To find the biaxial strain in the (100) plane at which the in-plane stress of Si4Ge2SnC3 (Imm2) comes to 0.92 GPa, give or take 0.10 GPa, I did a series of rev-vdW-DF2 runs in VASP 6.6.1. Runs are possible at -1, -0.5, +0.5 and +1 % and at no other settings.

I started at -1 %, which gives -1.26 GPa. The result so far is too low. Since more stretching needs more tensile stress, I moved to -0.5 %, which gives -0.64 GPa. Not far enough yet, so the next run is further along at +1 %, which gives 0.94 GPa. The target of 0.92 GPa is met within the tolerance, and the search stops. An interpolation between the runs puts exactly 0.92 GPa at about +0.981 %.

I have put every run from the steps above into the following table, in the order they were made.

```
strain (%)  in-plane stress (GPa)
-1                          -1.26
-0.5                        -0.64
1                            0.94
```